Search over share of Ag replaced by Li for a target mean nearest-neighbour distance of MgAg2C2O6 (R-3)

The task is to find the share of Ag replaced by Li at which MgAg2C2O6 (R-3) has a mean nearest-neighbour distance of 1.4982 Å, within 0.0040 Å. The calculations use PBEsol in VASP. Runs are possible only at 0, 25, 50, 75 and 100 %.

A first calculation at 100 % yields 1.4877 Å. At the extreme setting of the first run, the value is too low. This leaves settings on one side only. The search moves to 50 %. It gives 1.5187 Å. A straight line through the last two runs reaches the target near 83 %. The nearest available setting is 75 %, which gives 1.4977 Å. The result is close enough to the target. No further runs are needed.